### Finding the pressure that gives ZrAs (P6_3/mmc) the volume per atom I want

The aim is to locate the pressure for which the volume per atom of ZrAs (P6_3/mmc) comes to 18.01 Å³ within 0.09 Å³, using PBEsol in the unnamed code. We can run the calculation at 0, 4, 8 and 16 GPa and at no other setting.

A first calculation at 0 GPa comes out at 19.86 Å³. Because pressure lowers the volume per atom, a result that is too high points toward 8 GPa. Running that setting gives 18.79 Å³. Drawing a straight line through the two most recent points puts the target near 13.8 GPa, so the next run is at 16 GPa, the closest setting available, and it yields 17.96 Å³. This is close enough to the target of 18.01 Å³, and the search ends after three runs.